**Matching a wanted transverse speed of sound in ZrInCu2 (Heusler) by changing the pressure**

The question is at which pressure the transverse speed of sound of ZrInCu2 (Heusler) reaches 2.43 km/s, within 0.01 km/s. I answer it with PET-OMAD-S calculations in UPET. Keep in mind that the setup allows 0, 2, 4, 6 and 8 GPa and nothing else.

Starting at 0 GPa, I get a value of 2.32 km/s.

A value below the target came from the very first run, which used an extreme setting. Only the settings on the opposite side are left, and 2 GPa is tried next, giving 2.38 km/s.

A straight line through the last two runs reaches the target at about 3.7 GPa. The nearest setting available is 4 GPa, and it gives 2.43 km/s.

This lies within the tolerance, so I stop the search.